At which biaxial strain in its plane does the band gap of Sn2TeSe (single layer) come to 1.086 eV? The tolerance is 0.020 eV. To answer this, I ran HSE06 calculations in VASP 6.6.1. Runs are possible only at the following settings: -1, 0, +1 and +2 %.

I started at 0 %. This gives 1.258 eV. The result is above the target. With only one run, the direction is not yet known. A second run at +2 % gives 1.436 eV.

The value moved away from the target. I therefore switched to the other side, to -1 %. The result is 1.079 eV. This is within the tolerance. The search is complete. An interpolation between the runs gives about -0.96 % for exactly 1.086 eV.